I search 10 crystals with the rock-salt structure for a lattice parameter a of 6.19 Å, within 0.06 Å, calculating each candidate in turn with vdW-DF-cx in SIESTA 5.4.2.

The table below lists the mean atomic mass of each candidate, which is already known.

```
candidate  mean atomic mass (u)
PbTe                      167.4
PbO                       111.6
LaS                        85.5
SnO                        67.4
PbS                       119.6
NaCl                       29.2
PbSe                      143.1
LaSb                      130.3
CuSe                       71.3
VC                         31.5
```

Among crystals with the rock-salt structure, a higher mean atomic mass has mostly gone with a larger lattice parameter a in earlier results, and this guides my choice.

I start with NaCl, which gives 5.68 Å.

Below the target. A crystal with a higher mean atomic mass comes next, SnO with 67.4 u, giving 5.09 Å.

With SnO the result went the wrong way, which shows that the mean atomic mass is not the only factor. I carry on. As the value is too low, PbSe is calculated next, its mean atomic mass being higher at 143.1 u. The result is 6.17 Å.

With this crystal the search is complete after three runs.